Screening of crystals that contain aluminium for a given formation energy

Candidates are taken from 16 crystals that contain aluminium and calculated one by one with VASP 6.6.1 at the PBE level, until one has a formation energy within 0.060 eV/atom of −1.487 eV/atom.

The table lists the mean nearest-neighbour distance of every candidate, taken from earlier calculations.

```
candidate   structure  mean nearest-neighbour distance (Å)
Al4CoNiRu2       R-3m                                 2.53
Al8As7P            Pm                                 2.46
AlGa3InN5         R3m                                 1.96
AlIn2SbN2        Imm2                                 2.19
Lu2Zr3Al3        Amm2                                 3.01
AlSb3As4         Pmm2                                 2.65
La2Al8Ni       P4/mmm                                 2.83
Al4As3F3           Cm                                 2.07
TaAl7Rh3W        P312                                 2.67
Sc3Al2N5         Immm                                 2.13
Li2AlBS4          I-4                                 2.11
Al8NiCu3           C2                                 2.50
NbAl5CuW       P4/mmm                                 2.69
TiAl4Co2Mo       Pmm2                                 2.63
Zn2Al3GaO8       R-3m                                 1.95
AlAuAsI           R3m                                 2.51
```

Earlier results for crystals that contain aluminium show that those with a larger mean nearest-neighbour distance mostly have a higher formation energy. This guides the choice of candidates.

First calculated: Li2AlBS4, with a formation energy of −1.024 eV/atom. Too high. Next candidate with a smaller mean nearest-neighbour distance: Zn2Al3GaO8 (1.95 Å), result −2.409 eV/atom. Fitting a straight line to the last two points gives a mean nearest-neighbour distance of about 2.06 Å. Al4As3F3, at 2.07 Å, is the nearest match left. It yields −1.543 eV/atom. This crystal is the one that was looked for.